## Which of the crystals of space group P3m1 has the band gap we want

The task is to find, among 13 crystals of space group P3m1, a crystal with a band gap of 1.507 eV, to within 0.100 eV, calculating one candidate at a time with PBE0 in PySCF. The starting point is a set of structures relaxed with PBE, a different method from the one behind these results. For every candidate the mean atomic mass is already known, and here it is:

```
candidate,mean atomic mass (u)
LiSbTeSe,83.82
LiAuCl2,68.70
CuBiO2,76.13
YGaP2,55.14
CdGePN,57.51
AuSbTeSe,131.33
Cd2SeS,83.96
Al3Sb2As,66.56
Hg2SeS,128.05
Cd2TeSe,107.85
ScAlN2,24.99
Si2Ge,42.93
GaAlSb2,85.06
```

We lean on earlier results for crystals of space group P3m1 here, which show that those with a higher mean atomic mass mostly have a smaller band gap.

Our first pick is CdGePN. It comes out at 1.788 eV.

The value lies above the target. A crystal with a higher mean atomic mass should help, so Al3Sb2As (66.56 u) is next, giving 1.663 eV.

The linear estimate from the last two results is a mean atomic mass of about 77.85 u. Of those left, CuBiO2 is nearest, with 76.13 u, and it comes out at 2.824 eV.

The result for CuBiO2 moved away from the target, against the rule of thumb, so the mean atomic mass isn't the whole story. Still, the search goes on. We're above the target, so we pick Cd2TeSe, whose mean atomic mass of 107.85 u is higher. That gives 1.450 eV.

This is the one we wanted, and the search ends after four runs.